Which of 11 films that contain fluorine has an ionisation energy of 6.0 eV, within 0.2 eV? We calculated the ionisation energy with PBE+D3(BJ) in VASP, one candidate at a time. These calculations were performed on structures relaxed earlier with PBE. As a starting point, the table below lists the band gap of each candidate as obtained in earlier calculations.

```
candidate         crystal structure                     film  band gap (eV)
BaCaF4(11-20)                  R-3m                    8.4 Å          5.512
Na2ClF(110)                  P4/mmm                   13.3 Å          4.972
SrMgF4(010)                  Cmc2_1                   22.1 Å          6.313
Sr3Cl2F4(111)                     –  10 Å, Cl at the surface          5.377
CaF2(010)                      Pnma                    5.5 Å          6.750
KF(001)                   rock salt                   13.6 Å          5.167
SrCa2F6(110)                   Immm                   13.0 Å          6.484
SrF2(111)                         –   10 Å, F at the surface          6.269
Sr2ZnCdP2F2(100)                  –   8 Å, Cd at the surface          0.471
Sr2ClF3(11-20)                  R3m                    6.3 Å          4.732
SrZnPF(100)                       –   8 Å, Zn at the surface          1.303
```

Earlier results establish a tendency within films that contain fluorine: those with a larger band gap mostly have a higher ionisation energy. The candidates were chosen with this in mind.

We began with Sr2ZnCdP2F2(100), for which the ionisation energy is 3.5 eV. Since the result is too low, Na2ClF(110), whose band gap is larger at 4.972 eV, was calculated next, giving 6.7 eV. A straight line through the two most recent results meets the target at a band gap near 3.987 eV. The nearest remaining candidate, Sr2ClF3(11-20) with 4.732 eV, gives 6.1 eV. This crystal thus satisfies the target of 6.0 eV within the tolerance and is the one sought.